Biaxial strain in the (001) plane required for a target minimum direct gap in La2ScAlO6 (I4/m)

Calculations with PBE in SIESTA are used to find the biaxial strain in the (001) plane at which La2ScAlO6 (I4/m) has a minimum direct gap of 3.629 eV, within 0.010 eV. The calculations were performed on structures relaxed in advance with PBEsol. Calculations can be carried out at -0.8, 0, +0.8 and +1.6 % and at no other settings.

A first run is made at 0 % and gives 3.537 eV.

This is too low, and one run does not show which way to go, so a second run is made at +0.8 %. It gives 3.623 eV.

The result is close enough to 3.629 eV, so the search is ended. In total, two runs were made.